Which crystal, of 11 films with (10-10) faces that contain sulfur, reaches an ionisation energy of 5.27 eV, within 0.06 eV? Candidates are calculated singly with HSE06 in VASP. All geometries come from an earlier relaxation with PBEsol.

From earlier calculations, the band gap is known for every candidate:

```
candidate,crystal structure,film,band gap (eV)
ZnS(10-10),–,"10 Å, S at the surface",3.53
Zn3Se2S(10-10),–,"10 Å, S at the surface",3.06
Pb6SeS5(10-10),P-3m1,7.3 Å,1.50
Sn3Se2S(10-10),P-3m1,7.2 Å,1.14
Zn3TeS2(10-10),–,"10 Å, Te at the surface",1.77
Cd4Se3S(10-10),–,"15 Å, S at the surface",2.08
Sn2PbSe2S(10-10),P-3m1,7.3 Å,0.92
Al2S3(10-10),R-3c,5.2 Å,3.97
CdS(10-10),wurtzite,14.3 Å,2.41
Cd3Se2S(10-10),–,"11 Å, S at the surface",2.24
HgS(10-10),P3_221,11.9 Å,2.54
```

The choice is guided by earlier results for films with (10-10) faces that contain sulfur: where the band gap is larger, the ionisation energy is mostly higher as well. First: Pb6SeS5(10-10). Result: 5.48 eV. Above the target. Sn3Se2S(10-10) has a smaller band gap, 1.14 eV, and gives 5.25 eV. The result lies within the tolerance, so this is the crystal being sought.